## Search among crystals of space group P4mm for a given formation energy

A search is made among 10 crystals of space group P4mm for a formation energy of -2.55 eV/atom, within 0.10 eV/atom. One candidate at a time is calculated, with r2SCAN+rVV10 in the unnamed code. Earlier calculations give the following values of volume per atom for the candidates.

```
candidate   volume per atom (Å³)
ZnGeO2                      14.3
LuCuCl2F2                   16.7
Ba3HfTi2O9                  13.3
ZrTiPb2O6                   13.6
YCuCl2F2                    16.9
CaSnO2                      17.2
CdSnSe2                     27.2
HfTiPb2O6                   13.4
BaCaTi2O6                   12.1
CdPbSe2                     27.7
```

Among crystals of space group P4mm, a larger volume per atom has mostly gone with a higher formation energy in earlier results. The choice is guided by this.

A first calculation, for CdPbSe2, gives -0.42 eV/atom.

To bring the result down, YCuCl2F2 is calculated next, with a smaller volume per atom of 16.9 Å³. It gives -2.60 eV/atom.

With this, a crystal matching the target of -2.55 eV/atom is identified. The search ends here.